### Adjusting the biaxial strain in the (100) plane to set the volume per atom of Ni2PdPtSi4 (Pm)

To determine at which biaxial strain in the (100) plane the volume per atom of Ni2PdPtSi4 (Pm) comes to 13.90 Å³ (within 0.03 Å³), we performed a series of PBE calculations with CP2K. Runs can be carried out only at -2, -1, 0, +1 and +2 %, with no intermediate settings.

Starting at -1 %, we obtain 13.60 Å³. It is known that stretching a crystal usually gives it more volume. As the value reached so far is too low, the search moves to the side this points to, where 0 % gives 13.75 Å³. The linear estimate based on the last two runs is about +1.0 %, and the closest setting that can be used, +1 %, gives 13.92 Å³. The value is within the tolerance, which ends the search.

The following table gathers the complete set of runs from the preceding discussion, ordered as they were made.

\begin{tabular}{lr}
\hline
strain (\%) & volume per atom (Å³) \\
\hline
-1 & 13.60 \\
0 & 13.75 \\
1 & 13.92 \\
\hline
\end{tabular}